# Biaxial strain in the (0001) plane as a means of setting the strain normal to the plane of Zn3AlInO6 (R3m)

We seek the biaxial strain in the (0001) plane at which the strain normal to the plane of Zn3AlInO6 (R3m) equals 0.5 % to within 0.1 %. The calculations use PBEsol as implemented in VASP. Runs are limited to -1, -0.5, +0.5 and +1 %, and no intermediate settings are available.

At +0.5 %, the starting point, the result is -0.4 %.

So far the value is too low. It is known that a crystal that is stretched in a plane usually gets thinner across it. The search therefore moves to -1 %, which gives 0.9 %.

From the last two runs, a linear estimate puts the target at roughly -0.54 %. The run at -0.5 %, the nearest available setting, gives 0.5 %.

The target value is thus reached within the tolerance, and the search ends at this point.